# Share of Na replaced by Li needed for a chosen density in NaH (rock salt)

For NaH (rock salt), I need the share of Na replaced by Li that brings the density to 0.925 g/cm³, within 0.040 g/cm³. The runs use PBE in Quantum ESPRESSO 7.5. I can only run the calculation at 0, 25, 50, 75 and 100 %.

Starting point 100 %. Result: 0.819 g/cm³.

I started at one end of the available settings and the value was too low. Every remaining setting lies on one side. With 50 % the value is 1.164 g/cm³.

From a straight line through the last two runs: about 85 %. Next run at 75 %, the closest I can use. Result: 1.009 g/cm³.

I found no setting within the tolerance. Between the neighbours 75 % and 100 % the result passes 0.925 g/cm³, at about 86 % if I draw a straight line. The nearer of the two is 75 %, with 1.009 g/cm³.